# Selection among single layers by electron affinity

Among 11 single layers, one with an electron affinity of 5.0 eV, within 0.1 eV, is sought. Calculations use optB86b-vdW in VASP 6.6.1, one candidate per run. Structural relaxation was done separately, with PBE, prior to these calculations.

For each candidate, band gap is already available from earlier calculations:

```
candidate  band gap (eV)
GaS                 2.29
GaInS2              1.84
BiSbSe3             0.64
Hf3SeS5             1.06
WMoS4               1.72
Sb2TeSe2            0.75
MoS2                1.68
PbPS3               2.05
HfTiS4              0.46
SnPS3               1.60
Bi2TeSe2            1.07
```

Within single layers, earlier results link a larger band gap to a smaller electron affinity in most cases. The selection relies on this.

1. Candidate 1: BiSbSe3. Result: 5.2 eV.
2. The result is above the target, so the next candidate has a larger band gap: Hf3SeS5, at 1.06 eV. It gives 5.2 eV.
3. The last value is too high. Moving to a larger band gap, the next candidate is SnPS3, with 1.60 eV. It gives 4.3 eV.
4. From a straight line through the two latest results, the target corresponds to a band gap of about 1.18 eV. The next candidate is Bi2TeSe2, at 1.07 eV, with a result of 5.0 eV.

This crystal meets the target of 5.0 eV within tolerance. The search ends after four runs.